The question was which of 10 crystals of space group F-43m had a density of 8.724 g/cm³, within 0.300 g/cm³. The density was calculated for one candidate at a time with r2SCAN in VASP.

For all candidates, the mean atomic mass was known beforehand:

\begin{tabular}{lr}
\hline
candidate & mean atomic mass (u) \\
\hline
BaNaTiBiO6 & 51.3 \\
SrLiZrNbO6 & 37.5 \\
Li2PtSb & 82.7 \\
BaSrHfVO6 & 55.0 \\
Ta4InTe4Se4 & 128.1 \\
InNiAgAu & 119.6 \\
MgGa2N2F2 & 32.8 \\
NbAlCuPt & 94.6 \\
TaAlAgRu & 104.2 \\
Fe2CoGe & 60.8 \\
\hline
\end{tabular}

Among crystals of space group F-43m, a higher mean atomic mass had mostly gone with a higher density in earlier results. The choice was guided by this. The first candidate was BaNaTiBiO6, whose density came out as 6.398 g/cm³. Too low. The search moved to a higher mean atomic mass and chose Li2PtSb, at 82.7 u, which gave 8.740 g/cm³. This was the crystal sought, and the search ended after two runs.